A target lattice parameter c of 13.68 Å for KLiNb2O6 (R32), within 0.01 Å, is approached by varying the pressure, with each run computed using PBEsol in VASP. The search was confined to the discrete settings 0, 3, 6 and 12 GPa.

The first run, at 0 GPa, gives 13.75 Å. The current value was too high. Given that pressure usually shortens the lattice parameters, a run at 3 GPa was carried out, and 13.68 Å was found. The target of 13.68 Å is thus met within the tolerance, and no further runs were required.